# Which of the crystals that contain iridium has the wanted longitudinal speed of sound

Among 15 crystals that contain iridium, which one has a longitudinal speed of sound of 6.179 km/s, within 0.060 km/s? To answer this, we calculate the longitudinal speed of sound with PET-OMat-S in UPET, one candidate after another. We begin with known results. Earlier calculations provide the mean nearest-neighbour distance of each candidate, as listed below.

```
candidate      structure  mean nearest-neighbour distance (Å)
V3Ir4W              Imm2                                 2.53
HfIrSi             P-62m                                 2.58
Co6AgIr            P-6m2                                 2.51
NiPtIr2Si4          Amm2                                 2.41
LaCe2Ir9             R3m                                 2.76
Ni7IrSi8              Cm                                 2.31
CoIrSi2           Pmc2_1                                 2.32
TaIr5               C2/m                                 2.75
Mn2PdIr           P4/mmm                                 2.66
TiNi3Ir3W           Pmm2                                 2.62
YNiIr               Pma2                                 2.71
AlCo2Ir           P4/mmm                                 2.51
Ni2AgIr3            P3m1                                 2.59
PtIrSi      half-Heusler                                 2.46
Ni7IrSi4           P-3m1                                 2.34
```

Earlier results suggest a rule that holds for crystals that contain iridium. Where the mean nearest-neighbour distance is larger, the longitudinal speed of sound is mostly lower. We follow this rule in choosing candidates.

First, PtIrSi is calculated. Its longitudinal speed of sound is 4.731 km/s.

The value is too low. A smaller mean nearest-neighbour distance is called for, so Ni7IrSi8 comes next (2.31 Å). The result is 6.179 km/s.

This crystal meets the requirement, and the search ends.